This search looks for a crystal with a band gap of 2.96 eV, within 0.20 eV, among 13 crystals of two elements. Each candidate is calculated separately with HSE06+D3(BJ) as implemented in VASP 6.6.1. The calculations used structures previously relaxed with r2SCAN+D3(BJ).

The following table lists the mean atomic mass, already known, for each candidate.

<table>
<tr><th>candidate</th><th>structure</th><th>mean atomic mass (u)</th></tr>
<tr><td>SO2</td><td>Aea2</td><td>21</td></tr>
<tr><td>TiTe3</td><td>P2_1/m</td><td>108</td></tr>
<tr><td>InTe</td><td>R-3m</td><td>121</td></tr>
<tr><td>SiS2</td><td>P4_2/nmc</td><td>31</td></tr>
<tr><td>CO2</td><td>Pbcn</td><td>15</td></tr>
<tr><td>PtSe2</td><td>CdI2 type</td><td>118</td></tr>
<tr><td>TiSe2</td><td>Pa-3</td><td>69</td></tr>
<tr><td>SnSe2</td><td>CdI2 type</td><td>92</td></tr>
<tr><td>AlSe</td><td>P6_3mc</td><td>53</td></tr>
<tr><td>HfS2</td><td>Fd-3m</td><td>81</td></tr>
<tr><td>GeS2</td><td>P3_121</td><td>46</td></tr>
<tr><td>InTe</td><td>P-6m2</td><td>121</td></tr>
<tr><td>WSe2</td><td>P6_3mc</td><td>114</td></tr>
</table>

Earlier results for crystals of two elements show that those with a higher mean atomic mass mostly have a smaller band gap. This guides the choice of candidates.

PtSe2 is calculated first. Its band gap is 0.00 eV. The result is too low. The next candidate therefore has a lower mean atomic mass: TiSe2, at 69 u, which gives 0.00 eV. As the result lies below the target, CO2 is chosen next for its lower mean atomic mass of 15 u. It yields 8.45 eV. From the last two results, a linear estimate locates the target at a mean atomic mass of about 50 u. AlSe, at 53 u, is the closest candidate left and gives 1.87 eV. The last two results, taken on a straight line, reach the target at a mean atomic mass of approximately 47 u. The candidate closest to this value is GeS2 (46 u), for which the result is 2.96 eV. The result agrees with the target of 2.96 eV within the tolerance, and this crystal is therefore the one that was sought.